Biaxial strain in the (0001) plane as a route to a target mean nearest-neighbour distance in HfS2 (CdI2 type)

To find the biaxial strain in the (0001) plane that brings the mean nearest-neighbour distance of HfS2 (CdI2 type) to 2.5192 Å within 0.0010 Å, runs with LDA in GPAW 26.7.0 are made at several settings. Runs could be performed at -2, -1, 0, +1 and +2 % and at no other settings.

The search begins at 0 %, which gives 2.5118 Å.

The value so far was too low. Since stretching a crystal usually moves its atoms apart, the next run moved to +1 %, which gave 2.5189 Å.

The result falls within the tolerance, which concluded the search.